## Searching crystals of space group R3 for a target band gap

Target: a band gap of 3.0 eV, within 0.2 eV. Candidates: 11 crystals of space group R3. Method: HSE06 in VASP 6.6.1, one crystal per run. The structures used here were first relaxed with r2SCAN. The tabulated values were then calculated on those fixed structures.

The candidates and their known mean atomic mass are listed below.

| candidate | mean atomic mass (u) |
|---|---|
| Li2ZrTeO6 | 32.87 |
| NaHf2BiO6 | 68.49 |
| Sc2GaInO6 | 37.04 |
| ScAl2GaS6 | 36.10 |
| Li2HfTeO6 | 41.60 |
| RuMo3Ge4 | 84.93 |
| Cd2SiGeO6 | 42.15 |
| Li2TiTeO6 | 28.53 |
| Co3IrSi3Ge | 65.74 |
| Li4TaNb3O12 | 33.97 |
| Mg2GeSnO6 | 33.59 |

Earlier results for crystals of space group R3 show that those with a higher mean atomic mass mostly have a smaller band gap. We use this to guide the choice of the next candidate.

The calculation for Sc2GaInO6, our first candidate, returns 4.9 eV. To bring the value down toward the target, we try a higher mean atomic mass. Co3IrSi3Ge, at 65.74 u, gives 0.0 eV. According to a straight line through the two most recent results, the target corresponds to a mean atomic mass of about 48.17 u. The candidate closest to this value is Cd2SiGeO6, with 42.15 u, and it produces 3.8 eV. Based on the results so far and the rule used to guide the search, the crystal we want should have a mean atomic mass between 42.15 u and 65.74 u. None of the remaining untried candidates falls in that range. The closest result was that of Cd2SiGeO6, at 3.8 eV.